Using SCAN in VASP 6.6.1, we calculate the ionisation energy of 8 films that contain carbon one by one until a value of 7.14 eV, within 0.10 eV, is found. The calculations start from structures previously relaxed with r2SCAN. Values of band gap for all candidates, known from earlier calculations, are collected in the table below.

| candidate | crystal structure | film | band gap (eV) |
|---|---|---|---|
| MgC2(001) | I4/mmm | 8.4 Å | 2.99 |
| CaC2(001) | I4/mmm | 15.8 Å | 1.90 |
| GeSiC2(100) | P-4m2 | 7.9 Å, H-capped | 2.43 |
| Na2PtC2(11-20) | P-3m1 | 4.5 Å | 0.94 |
| SiC(110) | zinc blende | 9.2 Å, H-capped | 2.40 |
| Mg2C(110) | antifluorite | 11.5 Å | 0.72 |
| CO2(100) | P4_12_12 | 8.1 Å | 5.35 |
| CaCd2C3N6(010) | C2/m | 10.7 Å | 2.84 |

The choice of candidates follows a trend from earlier results for films that contain carbon: a larger band gap mostly comes with a higher ionisation energy.

For Mg2C(110), the first candidate, the ionisation energy comes out as 4.10 eV. This is below the target, so a crystal with a larger band gap is next: MgC2(001), with 2.99 eV. It gives 7.12 eV. This crystal is therefore the one sought, found after two runs.